### Setting the band gap of BaSe (rock salt) by adjustment of thickness of a film with (001) faces

At which thickness of a film with (001) faces does the band gap of BaSe (rock salt) come to 1.76 eV, within 0.01 eV? Calculations with LDA (VWN), performed in FLEUR, are used to answer this. Prior to these calculations, all structures were relaxed with PBEsol. Calculations are available only at the following settings: 6.6, 9.8, 13.1 and 16.4 Å.

A first calculation at 6.6 Å yields 2.01 eV. With the first run at the limit of the range giving too high a value, the remaining settings all lie on one side of it. Of these, 9.8 Å is taken next. The result is 1.83 eV.

The change was in the correct direction but insufficient, so the search continues further to 13.1 Å, where the value is 1.79 eV. As the last step was in the right direction but too small, the setting is advanced to 16.4 Å. The result is 1.76 eV. The result is close enough to the target, and the search stops after four runs.